### Determination of the biaxial strain in the (110) plane that yields a prescribed mean nearest-neighbour distance in GaSb (zinc blende)

The biaxial strain in the (110) plane at which the mean nearest-neighbour distance of GaSb (zinc blende) reaches 2.677 Å, within 0.001 Å, is sought here by calculations with PBE in VASP. The settings considered here are restricted to -0.75, 0, +0.75 and +1.5 %.

An initial run is made at 0 % and results in 2.691 Å.

It is known that stretching a crystal usually moves its atoms apart. With the current value too high, the calculation was therefore repeated at -0.75 %, which yielded 2.677 Å. This lies within the tolerance, and the search was concluded after two runs.